Search over biaxial strain in the (0001) plane for a target band gap of LiAsO3 (R-3)

For LiAsO3 (R-3), the biaxial strain in the (0001) plane is sought at which the band gap equals 3.746 eV to within 0.040 eV. The runs were made in VASP with PBEsol. The choice of setting is confined to -1.6, -0.8, 0, +0.8 and +1.6 %, as runs cannot be performed anywhere else.

A first run was made at 0 %, giving 3.644 eV.

The result is too low. Since one run does not show which way to go, a second run was made at -1.6 %, giving 4.023 eV.

A straight line through the last two runs reaches the target at about -0.43 %. The nearest available setting, -0.8 %, was run next and gave 3.837 eV.

With -0.8 %, the closest result of 3.837 eV is obtained, but it is not within the tolerance. The target of 3.746 eV is enclosed by the results for the neighbouring settings -0.8 % and 0 %. If a straight line is drawn between these two results, the target is reached at about -0.42 %.